### Determination of the number of layers that yields a prescribed minimum direct gap in GaInSe2 (Cm)

A sequence of runs with rVV10 in VASP 6.6.1 is carried out to identify the number of layers at which the minimum direct gap of GaInSe2 (Cm) equals 1.34 eV within 0.03 eV. The settings considered here are restricted to 1, 2, 3 and 4 layers.

Starting at 4 layers, the calculation gives 1.11 eV. The first calculation used the setting at one end of the range and gave a value below the target. The search was accordingly restricted to the remaining side, where 3 layers yielded 1.20 eV. The last step went in the right direction but not far enough, so 1 layer is tried next. It gives 1.79 eV. Since the target is bracketed by the runs at 1 layer and 3 layers, an intermediate setting, 2 layers, is chosen. It yields 1.34 eV. This lies within the tolerance, and the search was concluded after four runs.

All runs described above are listed in the table below in the order in which they were performed.

| layers | minimum direct gap (eV) |
|---|---|
| 4 | 1.11 |
| 3 | 1.20 |
| 1 | 1.79 |
| 2 | 1.34 |